**Finding a crystal with a chosen work function among films that contain palladium**

The task is to pick, from 12 films that contain palladium, a crystal whose work function is 3.77 eV, give or take 0.07 eV. Each candidate is calculated in turn with LDA, using GPAW 26.7.0. Earlier calculations give us the mean nearest-neighbour distance of every candidate. These values are collected in the following table.

\begin{tabular}{lrrr}
\hline
candidate & crystal structure & film & mean nearest-neighbour distance (Å) \\
\hline
NiPdSiGe(010) & Pmn2\_1 & 16.6 Å & 2.34 \\
PdPtSe2S2(010) & P2\_1/c & 8.3 Å & 2.30 \\
Rb2PdTe2(100) & Immm & 8.0 Å & 2.87 \\
PdSe2(100) & Pa-3 & 12.4 Å & 2.45 \\
CoPd(10-10) & P-3m1 & 6.8 Å & 2.44 \\
NiPdSi2(010) & Pmn2\_1 & 5.3 Å & 2.31 \\
LaGa3Pd(100) & I-4m2 & 6.3 Å & 2.60 \\
MnPdGe(10-10) & P-62m & 4.0 Å & 2.52 \\
NiPd(0001) & – & 8 Å, Pd at the surface & 2.41 \\
Li2AgPd(110) & Heusler & 4.2 Å & 2.63 \\
Al4Cu2AgPd(110) & – & 8 Å, Pd at the surface & 2.52 \\
ZnPd(11-20) & R-3m & 4.2 Å & 2.54 \\
\hline
\end{tabular}

Let us use what is already known about films that contain palladium. For these crystals, earlier results show that a larger mean nearest-neighbour distance mostly comes with a smaller work function, and this helps us decide which candidate to try. Our first choice is Al4Cu2AgPd(110), and the calculation gives 4.73 eV. To bring the value down, a crystal with a larger mean nearest-neighbour distance is needed. Li2AgPd(110), with a mean nearest-neighbour distance of 2.63 Å, gives 3.73 eV. Because this result is within the tolerance, this crystal is the one we were looking for.